# Target volume per atom for LiZnN (half-Heusler) and the pressure that gets there

This search looks for the pressure giving LiZnN (half-Heusler) a volume per atom of 8.955 Å³, with a tolerance of 0.040 Å³. Each run is an LDA calculation in SIESTA. Runs can only be done at 0, 5, 10 and 15 GPa. Nothing in between is available.

Starting at 0 GPa, the result is 9.246 Å³. Because pressure lowers the volume per atom, and the current value is too high, 5 GPa is the setting to try next. It gives 8.958 Å³. That is within the tolerance of the target, so the search stops here after two runs.